We want the biaxial strain in the (0001) plane at which Ti3NiS6 (R-3) has a density of 3.91 g/cm³. A deviation of up to 0.01 g/cm³ is acceptable. The calculations use PET-MAD-S 1.6 in UPET 0.3.1. Runs are available only at -0.8, 0, +0.8 and +1.6 %.

We begin at 0 %. The result is 3.87 g/cm³. So far the value is too low. We know that stretching a crystal usually lowers its density. The search therefore moves to −0.8 %. The result is 3.91 g/cm³. This falls within the tolerance. No further runs are needed.